Screening crystals that contain sulfur by density of states near the Fermi level

The task is to find, among 12 crystals that contain sulfur, a crystal with a density of states near the Fermi level of 1.157 states/eV per atom, to within 0.020 states/eV per atom. Each candidate is calculated separately with TPSS in VASP.

Earlier calculations give the mean nearest-neighbour distance for every candidate. These values are collected in the following table.

```
candidate                  mean nearest-neighbour distance (Å)
Hg2SeS (R-3m)                                            2.815
Sr2PdS3 (Immm)                                           2.579
TaS (NiAs type)                                          2.525
ScS (rock salt)                                          2.606
CaYPS (P4/mmm)                                           2.836
RbIrS2 (R-3m)                                            2.592
NaLiTa2S6 (Cmmm)                                         2.511
TiS (NiAs type)                                          2.478
NiS (NiAs type)                                          2.370
Cd2TeS (P4/mmm)                                          2.908
V3S2 (R32)                                               2.291
TiPbS3 (cubic perovskite)                                2.571
```

Within crystals that contain sulfur, earlier results show that the density of states near the Fermi level is mostly lower when the mean nearest-neighbour distance is larger. Candidates are chosen with this in mind. First we calculate CaYPS: the density of states near the Fermi level is 0.020 states/eV per atom. Since the value is below the target, the next choice is V3S2, whose mean nearest-neighbour distance is smaller at 2.291 Å. The result is 1.168 states/eV per atom. V3S2 meets the target with 1.168 states/eV per atom. The search took two runs.